# Finding the pressure at which MnB2 (P6/mmm) reaches a wanted maximum atomic spin moment

At which pressure does the maximum atomic spin moment of MnB2 (P6/mmm) reach 2.111 μB, within 0.010 μB? We answer this with PBEsol calculations in VASP. Runs can be performed at 0, 5, 10, 15 and 20 GPa, but not at any intermediate setting.

We start at 0 GPa, which gives 2.172 μB.

Starting from an extreme setting, the first result came out too high. This leaves the settings on one side only, and the next run, with 5 GPa, yields 2.111 μB. That result meets the target of 2.111 μB within the tolerance, and we stop after two runs.